This workflow searches for the biaxial strain in its plane that brings the electron affinity of VReS4 (single layer) to 4.1 eV (tolerance 0.1 eV). Each run is an HSE06 calculation in Quantum ESPRESSO 7.5. All structures were first relaxed with r2SCAN and then used unchanged in the calculations. Runs are possible at -2, -1, 0, +1 and +2 % and at no other setting.

We start at 0 %, which gives 4.4 eV. The result exceeds the target. To establish the direction, a further run is made at +2 %, returning 4.7 eV.

A straight line through the last two runs reaches the target at about -2.0 %. The nearest available setting is -2 %, which gives 4.1 eV. This lies within the tolerance, so the search ends.